**Finding the pressure at which AlCo (CsCl type) reaches a target density**

This section determines which pressure brings the density of AlCo (CsCl type) to 6.388 g/cm³ within 0.020 g/cm³, using PBEsol in GPAW. Calculations are available only at 0, 3, 6 and 12 GPa.

The initial run is made at 0 GPa and gives 6.296 g/cm³.
So far the value is too low. It is known that pressure raises the density. The next run accordingly used 6 GPa and obtained 6.481 g/cm³.
A straight line through the previous two results crosses the target at about 3.0 GPa. Taking the nearest available setting, 3 GPa, yields 6.390 g/cm³.
This satisfies the tolerance around the target 6.388 g/cm³, and the search concludes after three runs.